At which pressure does the minimum direct gap of Ca2ZrSnO6 (P4/mmm) reach 2.93 eV, within 0.03 eV? We answer this with PBE calculations in VASP. Only the settings 0, 2.5, 5, 7.5 and 10 GPa are available for runs.

Start with 10 GPa: the result is 3.44 eV. The first result, taken at an end of the range, was too high. That leaves settings on one side only, so we go on with 5 GPa, which yields 3.20 eV. A straight line through the last two runs reaches the target at about −0.6 GPa. The nearest available setting is 0 GPa, which gives 2.91 eV. The result is within the tolerance, so no more runs are needed. The search took three runs.